Tuning the biaxial strain in the (001) plane to reach a chosen band gap for Al5InP6 (C222)

Task: find the biaxial strain in the (001) plane that gave Al5InP6 (C222) a band gap of 1.48 eV, to within 0.01 eV. The calculations were done with LDA in CP2K 2026.2. Before these calculations, the crystal structures had been relaxed with r2SCAN. Calculations were limited to the settings -2.25, -1.5, -0.75 and 0 %.

The search started with a run at 0 %, which gave 1.54 eV.
With the first run at the end of the available range and its result too high, every remaining candidate lay on one side. We took -0.75 % next and obtained 1.48 eV.
The result was close enough to 1.48 eV, within the tolerance, and the search stopped here.